This section reports on a search for the pressure at which TaWAs2Cl2 (P-6m2) attains a density of states near the Fermi level of 0.543 states/eV per atom, with a tolerance of 0.005 states/eV per atom. All runs use optB88-vdW in CP2K. Runs are possible at 0, 2, 4, 6 and 8 GPa and at no other settings.

The initial run was made at 6 GPa and produced 0.524 states/eV per atom. As the value is too low and the direction of the dependence is not yet known, a second run followed at 8 GPa, with the result 0.507 states/eV per atom. A straight line through the last two runs reaches the target at about 3.8 GPa. The nearest available setting is 4 GPa, which gave 0.545 states/eV per atom. The search is therefore complete: 4 GPa gives 0.545 states/eV per atom, which meets the target.